Selecting from crystals that contain phosphorus by their band gaps

Among 13 crystals that contain phosphorus, we look for one whose band gap comes to 0.94 eV, allowing 0.20 eV. The band gap is obtained with HSE06@PBE in GPAW 26.7.0, candidate by candidate. Relaxation of the crystal structures had been carried out with PBE before the present calculations. Each candidate's mean atomic mass is known beforehand and appears in the table below.

| candidate | mean atomic mass (u) |
|---|---|
| Al4In4SbAs3P4 (R3m) | 65 |
| AlGa3Sb2P2 (Pmm2) | 68 |
| Ba3Zn3P2TeO14 (P321) | 44 |
| KInBP2HO9 (P-1) | 25 |
| K2Na2PBr (P4mm) | 39 |
| K2Zn3P2Br2 (Ima2) | 55 |
| Ga4As3P (I-42m) | 67 |
| Al3BSbAs2P (Amm2) | 49 |
| AlGa3As2P2 (Amm2) | 56 |
| GaInAsP (Pmm2) | 73 |
| LiBeP (P4/nmm) | 16 |
| GaAlP2 (Pmc2_1) | 40 |
| Al2AsP (Pmc2_1) | 40 |

Among crystals that contain phosphorus, a higher mean atomic mass has mostly gone together with a smaller band gap in earlier results, and the search makes use of this.

We begin with KInBP2HO9, which gives 5.96 eV.

This is too high, so a crystal with a higher mean atomic mass comes next: GaInAsP, with 73 u. It gives 0.73 eV.

According to a straight line through the two most recent results, the target corresponds to a mean atomic mass of about 71 u. Of the crystals not yet calculated, AlGa3Sb2P2, with 68 u, lies nearest, and it gives 0.79 eV.

That matches the target of 0.94 eV within the tolerance, so this is the crystal that was looked for.